This search goes through 12 crystals of space group P-3m1 to find a minimum direct gap of 0.4 eV, within 0.1 eV. We calculate the minimum direct gap with rev-vdW-DF2 in CP2K 2026.2 for one crystal at a time. For each candidate, the mean nearest-neighbour distance is already known from earlier calculations:

| candidate | mean nearest-neighbour distance (Å) |
|---|---|
| Pt2SnS6 | 2.477 |
| PbBi4Te7 | 3.180 |
| Ge2Sb2Te5 | 3.038 |
| Sr2Bi2Se5 | 3.022 |
| Hf3Se2S4 | 2.590 |
| MgH2O2 | 1.208 |
| ScAgSe2 | 2.761 |
| K2PtF6 | 2.160 |
| HfSnSe4 | 2.725 |
| Cd2Bi2Se5 | 2.878 |
| Na2PtF6 | 2.104 |
| Hf2PtSe2S4 | 2.526 |

Earlier results for crystals of space group P-3m1 show that those with a larger mean nearest-neighbour distance mostly have a smaller minimum direct gap, and this guides the choice of the next candidate.

The search starts with PbBi4Te7, whose minimum direct gap comes out as 0.2 eV. This is too low, so the next candidate has a smaller mean nearest-neighbour distance: Sr2Bi2Se5, with 3.022 Å. It gives 0.6 eV. A straight line through the last two results puts the target at a mean nearest-neighbour distance of about 3.101 Å. Among the crystals left, Ge2Sb2Te5 comes nearest with 3.038 Å, and it gives 0.4 eV. With this result, the search has found the crystal it needs.